Target: a uniaxial stress of -1.582 GPa (tolerance 0.300 GPa) for Si (diamond), adjusted through the strain along [111] under uniaxial stress. Method: PET-OMAD-S, UPET 0.3.1. The computed settings are restricted to -2, -1, +1 and +2 %.

Starting at -2 %, the calculation gives -2.993 GPa. Because more stretching needs more tensile stress and the present value is too low, setting +1 % was taken next. It gave 1.520 GPa. A straight line through the last two runs reaches the target at about -1.1 %. The nearest available setting is -1 %, which gives -1.506 GPa. -1 % yields -1.506 GPa and thus satisfies the target of -1.582 GPa. The search comprised three runs.